**Finding a crystal with the required minimum optical phonon frequency among crystals that contain magnesium**

The minimum optical phonon frequency is to be 70.3 cm⁻¹, within 3.0 cm⁻¹, for one of 12 crystals that contain magnesium. Candidates are calculated singly with MACE-MPA-0+D3(BJ), using MACE 0.3.16. For every candidate the mean atomic mass is known in advance:

```
candidate   structure  mean atomic mass (u)
MgZnSe2          P3m1                 61.91
Mg4Zn3O7         Imm2                 28.95
MgZnTe2         P-4m2                 86.22
LaMg2TaO6         R-3                 46.45
Mg2Zn3CdO6         Cm                 37.76
MgSe           P6_3mc                 51.64
Mg4ZrTiO8        C2/m                 26.02
MgZn2Se3         P3m1                 65.33
Mg4Zn3O7         R-3m                 28.95
MgZn2CdSe4         Pm                 72.92
MgSiO3            R32                 20.08
Mg2ZnTe2S        P3m1                 66.88
```

For crystals that contain magnesium, earlier results show the minimum optical phonon frequency is mostly lower where the mean atomic mass is higher. That points the way. We begin with MgZnTe2, which gives 45.6 cm⁻¹. Below target, so the next candidate has a lower mean atomic mass. This is MgZn2CdSe4, at 72.92 u, giving 32.2 cm⁻¹. The result for MgZn2CdSe4 moved away from the target, against the rule of thumb, so the mean atomic mass is not all that counts. The search continues. Since the value falls short of the target, we choose a lower mean atomic mass: MgZnSe2 (61.91 u), which gives 47.4 cm⁻¹. Linearly, the target corresponds to a mean atomic mass of about 45.32 u. Among the remaining crystals, LaMg2TaO6, with 46.45 u, is nearest. It gives 68.3 cm⁻¹. The result agrees with the target of 70.3 cm⁻¹ within the tolerance, so this is the crystal sought.